Among 13 crystals of three elements, the aim is a minimum direct gap of 1.89 eV (tolerance 0.08 eV). Candidates are calculated one by one using LDA in VASP.

For each candidate, the mean nearest-neighbour distance is known from earlier calculations and is listed below.

| candidate | structure | mean nearest-neighbour distance (Å) |
|---|---|---|
| InBN2 | P-4m2 | 1.763 |
| TaGaO4 | P1 | 1.836 |
| LiMgBi | half-Heusler | 2.888 |
| AgNO3 | R-3c | 1.478 |
| Al2CS | P3m1 | 2.022 |
| TiSi2C3 | P3m1 | 1.901 |
| Mo2TeSe3 | P3m1 | 2.543 |
| AlInAs2 | R3m | 2.483 |
| InHO2 | Pa-3 | 1.450 |
| SiGe3O8 | Immm | 1.819 |
| Cu2HgO4 | I4_1/amd | 1.880 |
| NaNbO3 | Pnma | 2.040 |
| SrAu2Se4 | I4_1/a | 2.550 |

Earlier results for crystals of three elements show that a larger mean nearest-neighbour distance mostly goes with a smaller minimum direct gap, which guides the choice of candidates.

1. The first candidate is InBN2, with a minimum direct gap of 0.91 eV.
2. This is too low, so a crystal with a smaller mean nearest-neighbour distance follows: InHO2, with 1.450 Å. It gives 1.89 eV.

This is the crystal sought, and the search ends after two runs.